We ask what pressure brings the volume per atom of Al2CoCu (P4/mmm) to 11.44 Å³, allowing a deviation of 0.03 Å³. The answer is sought through calculations with PBEsol in GPAW. Only the settings 0, 2.5, 5, 7.5 and 10 GPa are open to calculation, which means that the value in question has to be located within this fixed set.

Starting at 0 GPa, one obtains 12.12 Å³. It is known that pressure lowers the volume per atom. With the current value too high, this fixes the side on which the search must continue, and the run with 2.5 GPa returned 11.93 Å³. Drawing a straight line through the last two points, one expects the target near 8.9 GPa. The run at 10 GPa, the nearest setting to this, yields 11.46 Å³. This meets the target 11.44 Å³ within the tolerance, which concludes the search after three runs.